### Adjustment of biaxial strain in the (010) plane to set the maximum zone-centre phonon frequency without LO shift of TiSi (Cmmm)

This section determines, by PBEsol calculations in GPAW 26.7.0, the biaxial strain in the (010) plane that brings the maximum zone-centre phonon frequency without LO shift of TiSi (Cmmm) to 360 cm⁻¹ within 1 cm⁻¹. Only the settings -1, -0.5, 0, +0.5 and +1 % can be computed.

The first run, at 0 %, gives 365 cm⁻¹. Too high. With one point the direction is undetermined, so the next run is at +0.5 %: 360 cm⁻¹. The result lies within the tolerance, so the search ends here.